The aim is to identify, among 12 crystals of space group R3m, a crystal whose effective hole mass is 1.534 mₑ within 0.060 mₑ. Candidates are calculated sequentially with PBE, using VASP 6.6.1. Values of band gap for the candidates, as obtained in earlier calculations, are collected below.

| candidate | band gap (eV) |
|---|---|
| Sc3GaInN5 | 1.1 |
| ZnPb3Te3Se | 0.6 |
| Y4CdAs4S | 1.1 |
| Zn2Cd3S5 | 1.2 |
| MgZn3HgTe5 | 0.4 |
| MgZn2Cd2Te5 | 0.8 |
| Mg3Cd4Se5S2 | 0.9 |
| Al4Bi3AsO12 | 2.7 |
| Ga7As2P5 | 1.0 |
| Cu3AgSO | 1.1 |
| CuAgIBr | 0.7 |
| Al5SbAs3P | 0.6 |

Within crystals of space group R3m, earlier results associate a larger band gap mostly with a larger effective hole mass, which guides the choice.

1. The first calculation, for Zn2Cd3S5, gives 0.376 mₑ.
2. This is below the target, so a crystal with a larger band gap is taken next: Al4Bi3AsO12, with a band gap of 2.7 eV. It gives 1.512 mₑ.

This meets the target within the tolerance, and the crystal sought is thus identified.